Searching films with (101) faces for a chosen work function

The task is to find, among 10 films with (101) faces, a crystal whose work function is 3.9 eV, to within 0.1 eV. Each candidate is calculated in turn with PBE in the unnamed code.

For each candidate, the mean nearest-neighbour distance is known from earlier calculations:

| candidate | crystal structure | film | mean nearest-neighbour distance (Å) |
|---|---|---|---|
| Zr2Al(101) | I4/mcm | 16.9 Å | 2.83 |
| CuO(101) | – | 8 Å, O at the surface | 1.88 |
| ZnPd(101) | P4/mmm | 4.4 Å | 2.62 |
| Co2Pt3Rh(101) | P4/mmm | 5.3 Å | 2.48 |
| In2Ag(101) | I4/mcm | 8.9 Å | 2.92 |
| Sr2Cu6P5(101) | I4/mmm | 8.1 Å | 2.44 |
| Mn2Fe3Ni5(101) | – | 10 Å, Mn at the surface | 2.48 |
| Ca3Cu2Cl2O4(101) | I4/mmm | 11.4 Å | 2.22 |
| LaMn2Si2(101) | I4/mmm | 3.8 Å | 2.50 |
| MgZnPd2(101) | – | 9 Å, Mg at the surface | 2.63 |

Earlier results for films with (101) faces show that those with a larger mean nearest-neighbour distance mostly have a smaller work function, and this guides the choice of candidates.

1. For the first candidate, ZnPd(101), the work function is 4.5 eV.
2. This is above the target. A larger mean nearest-neighbour distance should help. In2Ag(101) has a mean nearest-neighbour distance of 2.92 Å, and its result is 3.9 eV.

That is close enough to 3.9 eV, and the search ends with this crystal.